### Which pressure gives Co3Ni4Pd8Pt (R3m) the lattice parameter c we want

What pressure puts the lattice parameter c of Co3Ni4Pd8Pt (R3m) at 100.44 Å? Within 0.20 Å is good enough. We try settings one by one with CHGNet 0.3.0 in the chgnet package. The choices are 0, 4, 8 and 16 GPa. Those are the only settings we can run.

First run: 0 GPa. Result: 103.56 Å. The last value was too high. We know pressure usually shortens the lattice parameters. That tells us the side to search. 8 GPa is next, and it gives 101.67 Å. Put a straight line through those two points. The target sits at roughly 13.2 GPa. We run 16 GPa, the nearest setting, and get 100.41 Å. That is within the tolerance. We stop here.